### Effect of pressure on the minimum direct gap of PbTe (rock salt)

The pressure at which PbTe (rock salt) attains a minimum direct gap of 0.954 eV, within 0.006 eV, is sought through calculations with HSE06@PBE in GPAW 26.7.0. Before these calculations, the structures were relaxed with PBEsol. The runs are restricted to 0, 0.5, 1 and 2 GPa.

The first run, at 0 GPa, gives 0.986 eV. Since the result at the extreme setting was already too high, the search continues on the one remaining side with 1 GPa, which gives 0.928 eV. A straight line through the last two runs reaches the target at about 0.55 GPa, and the nearest available setting, 0.5 GPa, gives 0.957 eV. The target of 0.954 eV is thus met within the tolerance.